## Finding a crystal with a given density among crystals that contain phosphorus

Our task is to find, among 11 crystals that contain phosphorus, a crystal with a density of 3.3 g/cm³, within 0.2 g/cm³. Each candidate is calculated in turn with r2SCAN, using VASP. The table below lists the mean atomic mass of every candidate, which is known in advance.

```
candidate   structure  mean atomic mass (u)
AlGaInP3         I4mm                    51
AlGa2In2P5         C2                    55
Ca3Ag3As2P        P-6                    69
Ta3NbAs2P2         Cm                   106
TaNb3P4            C2                    73
TaCrMo2P4        Pmm2                    69
B2PN            P-4m2                    17
AlPO4            Pnma                    20
In5As3P2         Imm2                    86
In2AsP         P4/nmm                    84
Al3Ga2As4P       Imm2                    55
```

Our choice is guided by earlier results for crystals that contain phosphorus, in which a higher mean atomic mass mostly went along with a higher density. We start with TaCrMo2P4, whose density comes out as 8.0 g/cm³. Since the result is too high, B2PN comes next. Its mean atomic mass of 17 u is lower. The calculation gives 3.2 g/cm³. Since this is within the tolerance of the target, this crystal is the one we were looking for.